Si3Ge5Sn2 (Imm2): the biaxial strain in the (001) plane is sought at which the in-plane stress equals 0.936 GPa within 0.200 GPa. Runs use GFN1-xTB in tblite. Runs are available only at -2, -1, +1 and +2 %.

Starting at -2 %, the calculation gives -2.069 GPa. The last result was too low. Given that more stretching needs more tensile stress, -1 % is chosen next. It yields -1.006 GPa. By a linear estimate the target lies at about +0.8 %. The next run is at the nearest available setting, +1 %: 0.945 GPa. The target was 0.936 GPa. This result is within tolerance, and the search stops here.